Which value of the strain along [110] under uniaxial stress gives CuS (P4_2/mmc) the wanted uniaxial stress

At which strain along [110] under uniaxial stress does the uniaxial stress of CuS (P4_2/mmc) come to 0.110 GPa, within 0.020 GPa? We answered this with MACE-MPA-0 calculations in MACE 0.3.16. Only -1, -0.5, +0.5 and +1 % are available as settings for the runs.

The first run, at -1 %, gives -0.202 GPa.

It is known that more stretching needs more tensile stress. The result so far was too low, so the next setting was +0.5 %. This gave 0.102 GPa. The result is close enough to 0.110 GPa, so no further runs were needed.